Which of 9 crystals that contain arsenic has a Young's modulus of 143 GPa, within 4 GPa? To find out, the Young's modulus is calculated with PET-OMAD-S in UPET for one candidate at a time. The table below lists the mean nearest-neighbour distance of each candidate, as known from earlier calculations.

\begin{tabular}{lr}
\hline
candidate & mean nearest-neighbour distance (Å) \\
\hline
Al2GaAs2P (P3m1) & 2.41 \\
Al2Ga4SbAs5 (Cm) & 2.47 \\
Al2GaIn2As4P (Cm) & 2.46 \\
Re3As2S3 (P-62m) & 2.43 \\
LuAsO4 (I4\_1/amd) & 1.82 \\
GaInBiAs (Pmm2) & 2.61 \\
CdHgAs4 (F222) & 2.53 \\
HgAs2 (I4\_122) & 2.54 \\
AlIn5Sb4As2 (Pm) & 2.67 \\
\hline
\end{tabular}

We know from earlier results that, within crystals that contain arsenic, a larger mean nearest-neighbour distance usually comes with a lower Young's modulus, and we let this guide the choice.

We begin with GaInBiAs, whose Young's modulus comes out at 48 GPa. To raise the value, the next candidate is LuAsO4, with a smaller mean nearest-neighbour distance, namely 1.82 Å. Its result is 143 GPa. This is close enough to the target of 143 GPa, so this is the crystal we set out to find.